We have 13 crystals of three elements and want the one whose shear modulus is 79 GPa, give or take 5 GPa. Each candidate is calculated separately with MACE-MPA-0 in MACE 0.3.16.

Earlier calculations give the following mean nearest-neighbour distances for the candidates:

```
candidate          mean nearest-neighbour distance (Å)
Ti3Be2Ga (P-3m1)                                2.5633
NiIrSi4 (P4/mmm)                                2.3895
LiIn4Cu (I422)                                  2.8483
Al2FeCo (Heusler)                               2.4704
HfTaC2 (P2/m)                                   2.2594
Y3SbP2 (Immm)                                   2.8431
Co3PtSi4 (R3)                                   2.3505
TiTaN2 (Amm2)                                   2.1795
Mg4As2Se (P4/mmm)                               2.6871
Ti4CuPd (P4/mmm)                                2.6094
Ru2SbP (Pmn2_1)                                 2.4833
YScP2 (P4/mmm)                                  2.7539
BaMnS3 (P6_3/mmc)                               2.5498
```

Looking at earlier results for crystals of three elements, the ones with a larger mean nearest-neighbour distance mostly show a lower shear modulus, so the mean nearest-neighbour distance serves as a guide in the choice.

1. The calculation for NiIrSi4, the first candidate, gives 40 GPa.
2. Too low. A smaller mean nearest-neighbour distance should help, so HfTaC2 is next, with a mean nearest-neighbour distance of 2.2594 Å, and it gives 231 GPa.
3. The linear estimate through the last two runs is a mean nearest-neighbour distance near 2.3629 Å. The best match left is Co3PtSi4, with 2.3505 Å, giving 79 GPa.

So this crystal is the one, found after three runs.